Calculations with SevenNet-0 in SevenNet are used to find out which share of Mg replaced by Cd brings the volume per atom of MgZnO2 (P3m1) to 12.251 Å³, to within 0.100 Å³. It should be kept in mind that runs are possible only at 0, 33.3, 66.7 and 100 %.

The search starts at 33.3 %, where the result is 13.029 Å³. So far the value is too high, and one run cannot tell which way to go. The second run, at 0 %, gives 12.310 Å³. Since this lies within the tolerance, no further runs are needed.